### Adjusting the pressure to reach a wanted density in Si6GeSn (R3m)

The density of Si6GeSn (R3m) depends on the pressure. We look for the pressure at which it equals 3.556 g/cm³, within 0.006 g/cm³. All runs use LDA in CP2K. Runs are possible only at the settings 0, 1, 2 and 3 GPa.

Start with a run at 2 GPa. This gives 3.596 g/cm³. The value so far is too high. We know that pressure raises the density. This tells us which side to search. The next setting is 1 GPa, and it gives 3.556 g/cm³. This lies within the tolerance, so we are done.